The aim was to find the biaxial strain in the (001) plane that brings the density of Ga3As2N (I-4m2) to 5.588 g/cm³, within a tolerance of 0.007 g/cm³, on the basis of PBEsol calculations carried out in VASP 6.6.1. Runs can be carried out only at -0.8, 0, +0.8 and +1.6 %, with no intermediate settings.

At +1.6 %, the initial run returns 5.545 g/cm³. It is known that stretching a crystal usually lowers its density. As the value reached so far is too low, the search moves to the side this points to, where +0.8 % gives 5.587 g/cm³. This agrees with the target of 5.588 g/cm³ within the tolerance, and the search therefore ends here.